Among 15 crystals of space group R3m, one with a density of 3.48 g/cm³ (tolerance 0.10 g/cm³) is sought. Each candidate is calculated in turn at the GFN1-xTB level in tblite.

The table below gives the mean atomic mass for each candidate.

\begin{tabular}{lr}
\hline
candidate & mean atomic mass (u) \\
\hline
Si5Sn2C & 48.73 \\
Ga3AlAs4 & 66.98 \\
AlB3N4 & 14.43 \\
Ga3In2As5 & 81.34 \\
Si8SnC & 35.54 \\
GaIn3P4 & 67.26 \\
Ga7As5N2 & 63.62 \\
ZrSi4C5 & 26.36 \\
HfSi2N4 & 41.53 \\
Al2In2As3P & 67.42 \\
Si5Sn2 & 53.98 \\
B5As4P & 38.47 \\
Si2Ge5C3 & 45.54 \\
Ge5Sn4Pb & 104.52 \\
Al3Ga2As2P3 & 46.32 \\
\hline
\end{tabular}

Earlier results for crystals of space group R3m show that those with a higher mean atomic mass mostly have a higher density. This guides the choice of candidates. For Si5Sn2C, the first candidate, the calculated density is 3.84 g/cm³. The result exceeds the target. The next candidate has a lower mean atomic mass: HfSi2N4 (41.53 u), which gives 6.82 g/cm³. The result for HfSi2N4 moved away from the target, contrary to the rule of thumb, so the mean atomic mass is not the only factor. The search continues. Since the value is above the target, AlB3N4 is chosen next for its lower mean atomic mass of 14.43 u. It yields 3.32 g/cm³. From a straight line through the two most recent results, the target lies at a mean atomic mass of about 15.67 u. The next run is therefore ZrSi4C5 (mean atomic mass 26.36 u), giving 3.54 g/cm³. With this result the target of 3.48 g/cm³ is met. This is the crystal sought.